**Strain along [010] under uniaxial stress as a control on the uniaxial stress of WMoSe4 (Pmmn)**

We search for the strain along [010] under uniaxial stress that brings the uniaxial stress of WMoSe4 (Pmmn) to 0.4 GPa within 0.1 GPa, using GFN1-xTB in tblite. Runs are available at -1, -0.5, +0.5 and +1 % and at no other setting.

We start at -1 % and obtain -0.8 GPa. With the value too low, the study turns to the side that the physics favours, because more stretching needs more tensile stress. It runs +0.5 % and obtains 0.4 GPa. This falls inside the tolerance, and no further run is needed.